The target is an effective hole mass of 0.27 mₑ, with a tolerance of 0.05 mₑ, among 11 crystals that contain aluminium. Each candidate is calculated in turn with PBE+D3(BJ) in Quantum ESPRESSO 7.5. Each candidate's band gap comes from earlier calculations and is shown in the following table.

```
candidate    structure  band gap (eV)
Al4Te2SeS         P3m1          0.912
AlB5P3N3            C2          1.174
Al6PN5           P-6m2          1.256
Al8Te3Se3S2         Pm          0.923
Al4PN3           P-6m2          0.983
AlB2N3        P6_3/mmc          2.391
Al2B2PN3          Pmm2          0.991
Al2Tl2Se3S        P3m1          0.615
Al4SeS3           P3m1          1.290
AlBiO3             R3m          2.521
Al2GaBN4         P-6m2          1.867
```

Within crystals that contain aluminium, earlier results point to a larger effective hole mass for those with a larger band gap, in most cases. This serves as a guide in the search. The search begins with Al6PN5, which gives 1.60 mₑ. Since the value is above the target, a candidate with a smaller band gap is chosen: Al4Te2SeS, at 0.912 eV. Its result is 0.38 mₑ. Too high. The search turns to Al2Tl2Se3S, whose band gap of 0.615 eV is smaller, and finds 0.28 mₑ. That makes it the crystal sought, and the search stops after three runs.